Screening of crystals of space group I-42m that contain sulfur for a target value of refractive index

The aim is to identify which of 11 crystals of space group I-42m that contain sulfur has a refractive index of 2.343, within 0.020. The refractive index is calculated for one candidate at a time with r2SCAN in the unnamed code.

Earlier calculations provide the band gap for every candidate, as shown below.

| candidate | band gap (eV) |
|---|---|
| Al2CuAgS4 | 1.8 |
| K2NaSbS4 | 2.7 |
| SrLi2SnS4 | 3.0 |
| BaNa2SiS4 | 3.3 |
| Mg2ZnHgS4 | 2.2 |
| AlGaCu2S4 | 1.3 |
| Mg2InAgS4 | 2.2 |
| Zn2GaAgS4 | 2.0 |
| BeCd3S4 | 2.1 |
| LiMg2InS4 | 3.3 |
| GaCd2AgS4 | 1.5 |

In earlier results for crystals of space group I-42m that contain sulfur, the band gap and the refractive index mostly move in opposite directions: a larger band gap goes with a lower refractive index. This trend is used in selecting the next candidate.

1. The search begins with Mg2ZnHgS4, giving 2.255.
2. Being below the target, the result points to a smaller band gap. For Al2CuAgS4 (band gap 1.8 eV), the calculation gave 2.377.
3. A straight line through the last two results put the target at a band gap of about 1.9 eV. Of the remaining candidates, Zn2GaAgS4 came nearest (2.0 eV) and gave 2.419.
4. Against the expected trend, Zn2GaAgS4 moved the value further from the target. Factors other than the band gap therefore play a part, and the search goes on. As the last result is too high, BeCd3S4, with a larger band gap (2.1 eV), was calculated next and gave 2.331.

The result lies within the tolerance, and the crystal is taken as the one that was looked for.